## Pressure as a control on the density of LiBiO3 (R-3c)

This search looks for the pressure that brings the density of LiBiO3 (R-3c) to 7.765 g/cm³ within 0.020 g/cm³. All runs use r2SCAN in VASP. The available settings were limited to 0, 2.5, 5 and 7.5 GPa.

The search begins at 0 GPa, with a result of 7.350 g/cm³.

The value so far is too low. Since pressure raises the density, the next setting is 2.5 GPa, which gives 7.498 g/cm³.

The last two runs, joined by a straight line, point to about 7.0 GPa. The run is made at 7.5 GPa, the nearest available setting, with a result of 7.766 g/cm³.

The run at 7.5 GPa gives 7.766 g/cm³, which meets the target of 7.765 g/cm³, after three runs in all.